# Search over strain along [100] under uniaxial stress for a target volume per atom of NiWO4 (P2/c)

At which strain along [100] under uniaxial stress does the volume per atom of NiWO4 (P2/c) reach 10.72 Å³, within 0.01 Å³? Calculations with r2SCAN in the unnamed code answer this. The available settings are limited to 0, +1, +2 and +3 %.

At 0 %, the first calculation gives 10.60 Å³. So far the value is too low. It is known that stretching a crystal usually gives it more volume. This points to +1 % as the next setting. The result is 10.64 Å³. A straight line through the last two runs reaches the target near +3.0 %. The nearest available setting is +3 %, which gives 10.72 Å³. This meets the target of 10.72 Å³. The search took three runs.

The table lists each run described above, in order.

\begin{tabular}{lr}
\hline
strain (\%) & volume per atom (Å³) \\
\hline
0 & 10.60 \\
1 & 10.64 \\
3 & 10.72 \\
\hline
\end{tabular}